The aim is to find the pressure at which the lattice parameter c of ErSc (WC type) reaches 5.16 Å, within 0.01 Å. This is determined by calculations with PBEsol in the unnamed plane-wave code. Calculations are available only at 0, 2, 4 and 6 GPa.

Starting at 0 GPa gave 5.38 Å. As the result is too high and pressure usually shortens the lattice parameters, the search was moved accordingly. With 2 GPa, 5.30 Å was obtained. From a straight line through the last two points, the target is expected at approximately 5.5 GPa, so the nearest available setting, 6 GPa, was used next, giving 5.16 Å. This is within the tolerance of the target, and the search was ended after three runs.

The sequence of runs is reproduced in the table that follows.

| pressure (GPa) | c (Å) |
|---|---|
| 0 | 5.38 |
| 2 | 5.30 |
| 6 | 5.16 |